## A computational search of crystals of space group Cmmm for a specified density

Which of 10 crystals of space group Cmmm has a density of 8.50 g/cm³, within 0.10 g/cm³? We calculate the density one candidate at a time with PET-OMat-S in UPET.

Known values of mean atomic mass for the candidates are as follows.

```
candidate	mean atomic mass (u)
Co2NiRuSi8	41.86
Zn2NiH4	27.64
HfSnSe4	102.18
Al6CoRh2Ru3	60.82
Sn3PbSe8	99.59
LaNiHgSi	106.57
CsRbFe4As4	74.14
Ta3VO8	60.15
MnNiF4	31.60
ZrTiNb2B8	34.28
```

The choice of the next candidate follows a trend seen in earlier results for crystals of space group Cmmm: a higher mean atomic mass mostly accompanies a higher density.

1. The first candidate is HfSnSe4, with a density of 6.16 g/cm³.
2. To raise the result, the search moves to a higher mean atomic mass with LaNiHgSi (106.57 u), which gives 8.51 g/cm³.

This crystal meets the target of 8.50 g/cm³ within the tolerance, so the search stops here.